Matching the minimum direct gap of SnSe (single layer) to a target through the biaxial strain in its plane

Using VASP and PBE, we sought the biaxial strain in its plane at which the minimum direct gap of SnSe (single layer) comes to 0.94 eV, with a tolerance of 0.01 eV. The calculations are limited to 0, +0.75, +1.5 and +2.25 %.

The first run, at +2.25 %, gives 1.12 eV. Since the first run was already at an end of the range and came out too high, all remaining settings lie on one side. +0.75 % is next and gives 1.00 eV. A straight line through the last two runs reaches the target near 0.00 %. The nearest available setting, 0 %, gives 0.94 eV. That is within tolerance, so no further run is needed. The search took three runs.